The band gap of crystals of space group P2_1/c: a search for a target value

Which of 12 crystals of space group P2_1/c has a band gap of 2.068 eV, within 0.100 eV? To find out, the band gap is calculated for one candidate at a time with LDA in CP2K.

The table below lists, for each candidate, the mean nearest-neighbour distance obtained in earlier calculations.

| candidate | mean nearest-neighbour distance (Å) |
|---|---|
| InCuBr3 | 2.56 |
| LaAs2 | 2.66 |
| Sn2P2O7 | 1.63 |
| ZrO2 | 2.07 |
| TiO2 | 1.90 |
| ZnGeN2 | 1.87 |
| ZnP4 | 2.22 |
| ZrSnO4 | 2.04 |
| La2MgTiO6 | 2.04 |
| ZnSiN2 | 1.79 |
| CrInBr3 | 2.62 |
| VO2 | 1.90 |

In earlier results for crystals of space group P2_1/c, a larger mean nearest-neighbour distance has mostly been accompanied by a smaller band gap. We use this trend to decide which of the candidates to examine.

The first candidate is VO2, and its band gap comes out as 0.000 eV. Since the value lies below the target, we turn to a crystal with a smaller mean nearest-neighbour distance, namely Sn2P2O7 with 1.63 Å, and obtain 3.136 eV. Drawing a straight line through the two latest results, we expect the target near a mean nearest-neighbour distance of 1.72 Å. The closest remaining candidate is ZnSiN2 (1.79 Å), which yields 3.502 eV. Contrary to the rule of thumb, ZnSiN2 takes us further from the target. The mean nearest-neighbour distance evidently does not decide everything, and we carry on. Since the value lies above the target, we turn to a crystal with a larger mean nearest-neighbour distance, namely ZnGeN2 with 1.87 Å, and obtain 2.017 eV. This crystal is therefore the one the search was looking for.